### Searching crystals of space group Pmmm for a wanted mean nearest-neighbour distance

Among 14 crystals of space group Pmmm, we want one whose mean nearest-neighbour distance comes to 2.108 Å, within 0.030 Å. The calculations use WC in SIESTA, one candidate at a time.

Here is the mean atomic mass of each candidate, which is already known:

| candidate | mean atomic mass (u) |
|---|---|
| LiTa2Au | 141.45 |
| FeCoNiPt | 92.14 |
| ZrVPd2Si4 | 58.42 |
| TaNbV2Si4 | 61.01 |
| Na6SeC | 28.62 |
| HfTi3Si4 | 54.30 |
| SiGeSn2O8 | 38.84 |
| BaSrTiSnO6 | 48.75 |
| Mg3ZnO4 | 25.29 |
| HfWSiGe | 115.76 |
| HfTa3C4 | 96.17 |
| Ti3TaSi2Ge2 | 65.75 |
| Hf2TiGeO8 | 50.46 |
| Ti3TaSi4 | 54.61 |

We can use a trend seen in earlier results for crystals of space group Pmmm. Those with a higher mean atomic mass mostly have a larger mean nearest-neighbour distance, which tells us where to look.

We begin with Na6SeC, and the result is 2.615 Å. Too high. So we look for a lower mean atomic mass and choose Mg3ZnO4, at 25.29 u. Its result is 2.114 Å. This crystal matches the target of 2.108 Å, so we are done after two runs.